### Finding the strain along [110] under uniaxial stress that gives LaNdCuO4 (I4mm) the wanted mean nearest-neighbour distance

Question: at which strain along [110] under uniaxial stress does LaNdCuO4 (I4mm) reach a mean nearest-neighbour distance of 2.204 Å, to within 0.001 Å? The answer comes from MACE-MPA-0 calculations run in MACE. Runs exist for -2.4, -1.6, -0.8 and 0 % and for no other settings.

A first calculation at −1.6 % comes out at 2.196 Å.

So far the result is too low. We know that stretching a crystal usually moves its atoms apart, so the search moves to −0.8 %. That run gives 2.200 Å.

A straight line through the last two runs reaches the target at about 0.00 %. The nearest available setting is 0 %, which gives 2.204 Å.

That result is within the tolerance, which ends the search.

The table below lists every run from the text above, from first to last.

| strain (%) | mean nearest-neighbour distance (Å) |
|---|---|
| −1.6 | 2.196 |
| −0.8 | 2.200 |
| 0 | 2.204 |